## Screening crystals that contain tungsten for a chosen value of the Debye temperature

Using PET-OMAD-S in UPET, we calculate the Debye temperature of 11 crystals that contain tungsten one at a time until one comes to 522.0 K, within 10.0 K. We already have the mean atomic mass for all candidates. These values are listed here.

| candidate | structure | mean atomic mass (u) |
|---|---|---|
| Ti2PtW | P4/mmm | 118.66 |
| TaNbW2 | F-43m | 160.38 |
| HfTa2W2C5 | C2/m | 96.81 |
| WMoO6 | P4/mmm | 46.97 |
| Ta3W2C5 | I4/mmm | 97.06 |
| HfTaWC3 | P3m1 | 96.55 |
| Ta2Nb3WC6 | C2/m | 74.71 |
| HfWN2 | Cm | 97.59 |
| TaNb2W3C5 | Cm | 88.94 |
| Ti2NbW3N6 | P3m1 | 68.68 |
| Ta2NbAl2W3 | C2 | 132.54 |

In earlier results for crystals that contain tungsten, candidates with a higher mean atomic mass have mostly had a lower Debye temperature, which points the search in a useful direction.

1. For the first candidate, Ta3W2C5, the calculation gives 473.4 K.
2. To bring the value up, we pick TaNb2W3C5, whose mean atomic mass of 88.94 u is lower. This yields 521.1 K.

This is the crystal we were looking for, and the search ends here.